This search covers 8 crystals of three elements. The goal is a band gap of 6.263 eV within 0.100 eV, and we calculate candidates one at a time using HSE06@PBE in GPAW. All calculations start from structures relaxed with r2SCAN. Below is the mean atomic mass for all candidates, known before the search starts.

| candidate | structure | mean atomic mass (u) |
|---|---|---|
| SnCO4 | R-3m | 32.5 |
| ZrHf3O8 | P-42m | 62.9 |
| Si3CO8 | P3m1 | 18.7 |
| CdPb3Te4 | C2/m | 155.6 |
| ZrSiO4 | Pmn2_1 | 30.6 |
| CsZnCl3 | cubic perovskite | 60.9 |
| CaZn3O4 | Pmm2 | 37.5 |
| SiGe3O8 | R-3 | 31.2 |

Among crystals of three elements, a higher mean atomic mass has mostly gone with a smaller band gap in earlier results. We use that to guide the choice. We start with CaZn3O4, which gives a band gap of 2.973 eV. That is too low, so a crystal with a lower mean atomic mass is next: Si3CO8, whose mean atomic mass is 18.7 u. It gives 7.149 eV. Following a straight line through the two latest results, we aim for a mean atomic mass of about 22.7 u. That points to ZrSiO4 (30.6 u), which gives 4.577 eV. The search stops here without a match. Going by the results so far and the rule that guided the search, the crystal we are after should have a mean atomic mass between 18.7 u and 30.6 u, but none of the candidates not yet tried falls in that range. The closest result came from Si3CO8, at 7.149 eV. This took three runs in total.